Candidates are 13 crystals that contain sulfur. Want quasiparticle mass enhancement at 1.263, within 0.020. PBEsol+DMFT in w2dynamics 1.1.5 on the bands of Quantum ESPRESSO 7.5, one at a time. Structures were relaxed beforehand with a different method, r2SCAN. The DMFT results are for the paramagnetic state at 600 K.

Each candidate already has a calculated maximum instantaneous d-shell moment. The values are below.

```
candidate    structure  max. instantaneous moment of a d shell (μB)
Cu3SbS4             P1                                        0.417
SrPdS2O           Cmcm                                        0.958
Ti5SeS3             Cm                                        1.636
Nb2SeS            Pmm2                                        1.728
NbS          NiAs type                                        1.693
CuS        zinc blende                                        0.557
CaPdS2O           Cmcm                                        0.964
RuS2            rutile                                        1.472
Fe2S3             R-3c                                        1.665
BaPdS2O           Cmcm                                        0.964
Cu3SbS4           Amm2                                        0.370
VS                Pnma                                        1.905
Ba6Ni5S15          R32                                        1.079
```

Among crystals that contain sulfur, earlier results link a larger maximum instantaneous d-shell moment to a larger quasiparticle mass enhancement in most cases. The choice follows this.

Started with Fe2S3. Got 1.438. Too high. Next comes CaPdS2O, whose maximum instantaneous d-shell moment is smaller at 0.964 μB. Its result is 1.174. Linear estimate: maximum instantaneous d-shell moment near 1.200 μB. Nearest remaining candidate is Ba6Ni5S15, at 1.079 μB. Got 1.196. From the last two results, a straight line points to a maximum instantaneous d-shell moment of about 1.429 μB. Ran RuS2 (1.472 μB): 1.081. RuS2 does not follow the rule. Other factors besides maximum instantaneous d-shell moment matter. Going on. Under target, so larger maximum instantaneous d-shell moment next. Candidate Ti5SeS3, maximum instantaneous d-shell moment 1.636 μB. Result: 1.251. This is the crystal we were looking for. The search ends.